Using VASP with HSE06, candidates from 10 crystals of space group I-42d are calculated one by one until the Debye temperature matches 384.55 K within 8.00 K.

The mean atomic mass of each candidate is already known and is listed below:

```
candidate	mean atomic mass (u)
CdSiSb2	96.0
AlCuSe2	62.1
CdSiP2	50.6
Ga2SiS	49.9
MgSiP2	28.6
GaAgSe2	83.9
CdSiAs2	72.6
SnO2	50.2
AlAgTe2	97.5
MgPbP2	73.4
```

The choice is guided by earlier results for crystals of space group I-42d, where a lower Debye temperature is mostly found together with a higher mean atomic mass.

1. First, MgPbP2 is calculated, giving 266.82 K.
2. The result is too low, so the search moves to a lower mean atomic mass. For Ga2SiS, with 49.9 u, the value is 385.42 K.

The search among the candidates therefore ends with this crystal, whose result lies within the tolerance.